The task was to find the share of O replaced by S at which the lattice parameter c of MgAl2O4 (Cmcm) reached 9.4143 Å, within 0.0030 Å. This was determined with PBEsol calculations in the unnamed code. No runs could be made outside the settings 0, 2.5, 4.17 and 6.25 %.

A first calculation at 0 % returned 9.3834 Å. Since the first run was already at the limit of the range and gave too low a value, the remaining settings all lay in one direction. 4.17 % was selected next. Result: 9.4193 Å.

The target lay between the results at 0 % and 4.17 %, so 2.5 % was run next. It gave 9.4053 Å. Although 9.4143 Å fell between the results for 2.5 % and 4.17 %, neither was within the tolerance, and these two settings were adjacent. The closest run was 4.17 %, which gave 9.4193 Å. By linear interpolation, the target corresponded to about 3.6 %.

The runs described above are listed below in the order in which they were carried out.

| share replaced (%) | c (Å) |
|---|---|
| 0 | 9.3834 |
| 4.17 | 9.4193 |
| 2.5 | 9.4053 |